# Finding a crystal with a given formation energy among crystals that contain tantalum

The search covers 14 crystals that contain tantalum, with the goal of a formation energy of -0.6246 eV/atom within 0.0400 eV/atom. One candidate at a time is calculated with PET-MAD-S 1.6, run in UPET 0.3.1.

For each candidate, the mean nearest-neighbour distance has been computed before. The following table lists these values.

```
candidate,structure,mean nearest-neighbour distance (Å)
Ta3Mo,Fm-3m,2.827
TiTa2NbC4,C2/m,2.197
Ta2NbWC4,R3m,2.208
ZrTa2,I4/mmm,2.867
TaP,NiAs type,2.526
Ta3Nb2,I4/mmm,2.868
TiTaAl2,Amm2,2.812
Hf4TaN5,I4/mmm,2.230
TiTa2Si4Ge2,C222,2.572
TiTaSi2,Cmmm,2.567
Ta4As3P,C2,2.570
Hf2Ta4WC7,Cm,2.221
TaNb2P3,I4/mmm,2.485
Zr2TiTaSi4,Pm,2.525
```

Among crystals that contain tantalum, a larger mean nearest-neighbour distance has mostly gone together with a higher formation energy in earlier results, and the search uses this as a guide. For Hf2Ta4WC7, the first candidate, the result is -0.7378 eV/atom. The result lies below the target, so the next choice is Hf4TaN5, with a larger mean nearest-neighbour distance of 2.230 Å. This gives -1.7295 eV/atom. The result for Hf4TaN5 moved away from the target, contrary to the rule of thumb, so the mean nearest-neighbour distance is evidently not all that counts. The search continues. Since the last result is too low, Ta3Mo is chosen next for its larger mean nearest-neighbour distance of 2.827 Å. The calculation gives -0.0748 eV/atom. A straight line through the last two results puts the target at a mean nearest-neighbour distance of about 2.629 Å. Of the crystals left, TiTa2Si4Ge2 comes nearest (2.572 Å), and it gives -0.4081 eV/atom. Joining the last two results with a straight line points to a mean nearest-neighbour distance of about 2.406 Å. Among those still untried, TaNb2P3 (2.485 Å) is nearest, and its result is -0.6346 eV/atom. Its result matches the target of -0.6246 eV/atom within the tolerance, so the search stops after five runs with this crystal.